**Finding the thickness of a film with (001) faces that gives Ir (fcc) a target mean nearest-neighbour distance**

For Ir (fcc), the thickness of a film with (001) faces is varied until the mean nearest-neighbour distance reaches 2.6728 Å within 0.0040 Å. Each run is a PBEsol calculation in VASP. At present, the runs are limited to 3.8, 9.6, 15.3 and 21.1 Å.

At 9.6 Å, the starting run gives 2.6504 Å. The value is below the target. With only one run, the direction is not yet known, so 3.8 Å is tried next and gives 2.5804 Å. That step moved away from the target. Going to the other side, the run at 15.3 Å gives 2.6741 Å. Since this lies within the tolerance of the target, no further runs are needed.